Take 12 crystals of space group P-6m2 that contain molybdenum. We look for a density of states near the Fermi level of 0.94 states/eV per atom, with a tolerance of 0.02 states/eV per atom. We calculate one crystal after another with r2SCAN in the unnamed plane-wave code.

We start from what earlier calculations give us. That is the mean nearest-neighbour distance of every candidate, listed below.

```
candidate  mean nearest-neighbour distance (Å)
TaMo3N4                                 2.1709
IrMo3                                   2.7412
TiCu2Mo                                 2.6591
Hf3MoN4                                 2.2251
Ir3Mo                                   2.7033
NbMoSiC                                 2.2841
Ru3Mo                                   2.6652
Ti3MoN4                                 2.1364
Nb2Mo3N5                                2.1912
Mo2PN                                   2.2753
Zr3MoN4                                 2.2328
HfMo3N4                                 2.1564
```

Here is a rule of thumb for crystals of space group P-6m2 that contain molybdenum. When the mean nearest-neighbour distance is larger, the density of states near the Fermi level is mostly higher, too. Earlier results support this, and we use it to choose.

We start with NbMoSiC. The result is 0.39 states/eV per atom. The result is too low, so the next mean nearest-neighbour distance should be larger. IrMo3 has 2.7412 Å. It gives 0.93 states/eV per atom. This meets 0.94 states/eV per atom within the tolerance. So the search has found its crystal.